A search was made for the biaxial strain in the (010) plane at which the in-plane stress of Sr2Si (Pnma) equals 0.9 GPa to within 0.1 GPa, using PET-MAD-S 1.6 as implemented in UPET. Only the settings -1.5, -0.75, +0.75 and +1.5 % can be examined, as the runs are restricted to these values.

At +0.75 %, the initial run yields 0.4 GPa. Because more stretching needs more tensile stress, a result that is too low points to the side of the range where +1.5 % lies, and the run at that setting gave 0.9 GPa. That result falls within the tolerance, which brought the search to an end.